### A target volume per atom among crystals of space group P2/m

Which of these 12 crystals of space group P2/m reaches a volume per atom of 18.0 Å³, within 0.5 Å³? We find out by running PET-OMat-S in UPET on one candidate after another. For each candidate we already know the mean atomic mass, shown in the table below.

```
candidate   mean atomic mass (u)
ZrHfCr2N4                   53.7
CrMo3N4                     49.5
TaW7                       183.5
ZnSnPb6Te8                 153.0
TiTaV2O8                    38.2
Y3Sc2InN6                   46.3
Hf5TiN6                     85.4
Zr2HfTiO8                   44.7
CrMoSb4                    105.8
TiTaNi2Si4                  57.3
Li4ScNbN4                   22.2
Ni4Hg3Sn3                  119.3
```

The choice is guided by earlier results for crystals of space group P2/m, in which those with a higher mean atomic mass mostly have a larger volume per atom.

Starting with Y3Sc2InN6, we get 13.5 Å³.

Too low, so we move to a higher mean atomic mass and try Hf5TiN6 (85.4 u), which gives 11.4 Å³.

The result for Hf5TiN6 moved away from the target, against the rule of thumb, so the mean atomic mass is not all that counts. We carry on with the search. Since the result is below the target, we pick Ni4Hg3Sn3, with a higher mean atomic mass of 119.3 u. Result: 18.3 Å³.

That is within the tolerance, so the search is over.